Question: at which biaxial strain in the (0001) plane does the density of Al2O3 (R-3c) reach 4.124 g/cm³, within 0.009 g/cm³? Answered by calculations with PBEsol in Quantum ESPRESSO. Runs can be made only at -3, -2, -1 and 0 %.

First result, at 0 %, is 3.941 g/cm³. It is known that stretching a crystal usually lowers its density. With the value too low, the search moves to −2 %, which gives 4.061 g/cm³. By a straight line through the last two points, the target lies at about −3.0 %. Next run at −3 %, the nearest possible setting, gives 4.123 g/cm³. The result lies within the tolerance around the target 4.124 g/cm³. The search stops after three runs.